Using PBEsol in the unnamed plane-wave code, I compute the ionisation energy of one candidate after another among 11 films that contain germanium until one is at 6.1 eV to within 0.1 eV. From earlier calculations I already have the mean nearest-neighbour distance of each candidate:

| candidate | crystal structure | film | mean nearest-neighbour distance (Å) |
|---|---|---|---|
| Cd2Ge2As3N(110) | – | 8 Å, N at the surface | 2.21 |
| Mg2Ge(110) | antifluorite | 13.5 Å | 2.73 |
| Zn2GeSnAs4(100) | I-4 | 14.4 Å | 2.45 |
| Cu2GeTeS2(100) | Imm2 | 3.9 Å | 2.25 |
| Ge3N4(0001) | P6_3/m | 4.6 Å | 1.79 |
| MgCd3Ge4N8(010) | – | 14 Å, Mg at the surface | 1.92 |
| SiGe2C(11-20) | P3m1 | 8.7 Å | 2.10 |
| SiGe2Pb(11-20) | P3m1 | 8.3 Å | 2.47 |
| Ti2GeSnO8(010) | Immm | 9.8 Å | 1.90 |
| Ge2BiSbTe5(010) | Cm | 6.1 Å | 2.76 |
| TiNiGe(110) | half-Heusler | 7.9 Å | 2.36 |

Among films that contain germanium, a larger mean nearest-neighbour distance has mostly gone with a lower ionisation energy in earlier results, so I let that guide the choice.

1. I started with Zn2GeSnAs4(100) and got 5.0 eV.
2. Below target. Next candidate: SiGe2C(11-20), mean nearest-neighbour distance 2.10 Å, which is smaller. It gives 4.5 eV.
3. I expected SiGe2C(11-20) to come closer, but it moved away. The mean nearest-neighbour distance does not tell the whole story. To bring the value up I chose Ge3N4(0001), whose mean nearest-neighbour distance of 1.79 Å is smaller. Its result is 6.1 eV.

Good enough: this crystal meets the target, and it took three runs.